Tuning the band gap of CaF2 (fluorite) by biaxial strain in the (001) plane

At which biaxial strain in the (001) plane does CaF2 (fluorite) have a band gap of 7.807 eV, within 0.020 eV? This is determined with r2SCAN calculations in Quantum ESPRESSO 7.5. Before the calculations, each structure was relaxed with PBE. Calculations can be set up at -1, 0, +1 and +2 % and at no other settings.

A first calculation at +2 % yields 7.458 eV. The opening run at the end of the available range fell short of the target. With one side excluded, 0 % is tried next. It gives 7.756 eV. The trend is correct but the target is not reached. At -1 %: 7.807 eV. This is close enough to 7.807 eV. The search is complete.